**Target change in volume per atom of LaInSb (I4_1md): scan over pressure**

This search looked for the pressure at which LaInSb (I4_1md) had a change in volume per atom of -1.09 %, within 0.10 %. All runs used PBE in SIESTA 5.4.2. Runs were limited to 0.5, 1, 1.5 and 2 GPa, and the answer was sought among these settings only.

We started at 2 GPa, which gave -3.97 %.

The first result, obtained at the end of the available range, was too low. Only one direction was left to search, and 1 GPa was tried next. It gave -2.17 %.

A linear estimate from the last two runs put the target at about 0.40 GPa, so we ran at 0.5 GPa, the closest setting available. It gave -1.14 %.

This was close enough to the target, and we stopped the search at that point.